# Screening crystals that contain calcium by Debye temperature

Among 10 crystals that contain calcium, we look for one with a Debye temperature of 392.00 K, to within 10.00 K. Each candidate is calculated in turn, with MACE-MPA-0 in MACE 0.3.16. We start from known values. Earlier calculations give the following mean nearest-neighbour distances:

```
candidate	mean nearest-neighbour distance (Å)
Ca4ZnO5 (I4/mmm)	2.27
CaSeO4 (Cmcm)	1.79
Ca2ZrTaO6 (P4/mmm)	2.19
Ca2LiTl (Heusler)	3.35
Ca3In3CdPb (R-3m)	3.36
CsRbCa2Y2Te6 (C2/m)	3.14
Ca2SiO4 (P2_1/c)	1.84
BaCaRu2O6 (Fm-3m)	2.17
SrCaC2O6 (R-3)	1.53
CaHfSi2 (Amm2)	2.63
```

The choice is guided by earlier results for crystals that contain calcium, in which those with a larger mean nearest-neighbour distance mostly have a lower Debye temperature.

First up is Ca3In3CdPb, with a Debye temperature of 155.13 K.

Below the target, so we choose Ca4ZnO5, whose mean nearest-neighbour distance of 2.27 Å is smaller, and obtain 609.27 K.

By a linear estimate, the target should sit at a mean nearest-neighbour distance near 2.79 Å. So we try CaHfSi2, whose mean nearest-neighbour distance of 2.63 Å is closest, and obtain 398.77 K.

This crystal meets the target, and we stop after three runs.